Target: a maximum atomic spin moment of 4.033 μB, within 0.100 μB. The candidates are 13 single layers. We run PW91 calculations in SIESTA 5.4.2, one crystal after another. The table below shows the mean nearest-neighbour distance for each candidate. These values come from earlier calculations.

```json
[
  {"candidate": "MnBi2Te2S2", "mean nearest-neighbour distance (Å)": 2.8542},
  {"candidate": "CrBi2Te2S2", "mean nearest-neighbour distance (Å)": 2.8299},
  {"candidate": "MnCdCl4", "mean nearest-neighbour distance (Å)": 2.5861},
  {"candidate": "ZrVS4", "mean nearest-neighbour distance (Å)": 2.4356},
  {"candidate": "Cr2Br5Cl", "mean nearest-neighbour distance (Å)": 2.4700},
  {"candidate": "TiCl3", "mean nearest-neighbour distance (Å)": 2.4300},
  {"candidate": "ZrHfV2S8", "mean nearest-neighbour distance (Å)": 2.4312},
  {"candidate": "CrBr2Cl", "mean nearest-neighbour distance (Å)": 2.4483},
  {"candidate": "CrMoGe2Te6", "mean nearest-neighbour distance (Å)": 2.6523},
  {"candidate": "CrBr3", "mean nearest-neighbour distance (Å)": 2.5297},
  {"candidate": "VPtSe2S2", "mean nearest-neighbour distance (Å)": 2.4601},
  {"candidate": "HfVS4", "mean nearest-neighbour distance (Å)": 2.4265},
  {"candidate": "NiBi2Te2S2", "mean nearest-neighbour distance (Å)": 2.7964}
]
```

The choice is guided by earlier results for single layers. They show that a larger mean nearest-neighbour distance mostly comes with a larger maximum atomic spin moment.

The search begins with NiBi2Te2S2, which gives 1.111 μB. The result is below the target. The next candidate should have a larger mean nearest-neighbour distance. We take MnBi2Te2S2, whose mean nearest-neighbour distance is 2.8542 Å, and get 4.548 μB. The last two results suggest, by a straight line, a mean nearest-neighbour distance of about 2.8455 Å. Among those left, CrBi2Te2S2 is nearest with 2.8299 Å. It yields 3.977 μB. The result is close enough to the target. So this crystal is the one we wanted.